# Searching crystals that contain aluminium for a target mean nearest-neighbour distance

We sought, among 10 crystals that contain aluminium, one with a mean nearest-neighbour distance of 2.7897 Å, within 0.0300 Å. The mean nearest-neighbour distance was calculated for one candidate at a time, using PET-OMAD-S in UPET. The table below lists the known mean atomic mass of each candidate.

```
candidate	mean atomic mass (u)
ScAl2Ga3N6 (Cm)	32.68
Al3InAg4 (P-6m2)	78.41
Al2GaSb2N (Imm2)	63.54
ScAl3In2N6 (P31m)	36.63
AlGa4As3P2 (Cm)	59.26
Sc2AlIn2N5 (R-3m)	41.66
AlGa4In3N8 (Pm)	47.65
Al2Ga2SbN3 (Pm)	44.65
Y3Al3In2N8 (Cm)	43.09
AlGa2Sb3 (Cm)	88.62
```

For crystals that contain aluminium, earlier results indicate that the mean nearest-neighbour distance is mostly larger where the mean atomic mass is higher. This served as a guide in the search.

1. The first candidate, ScAl3In2N6, gives a mean nearest-neighbour distance of 1.9502 Å.
2. With the value below the target, we turned to Al3InAg4, whose mean atomic mass is higher at 78.41 u, giving 2.7964 Å.

The search among crystals stopped here, with the sought crystal identified after two runs.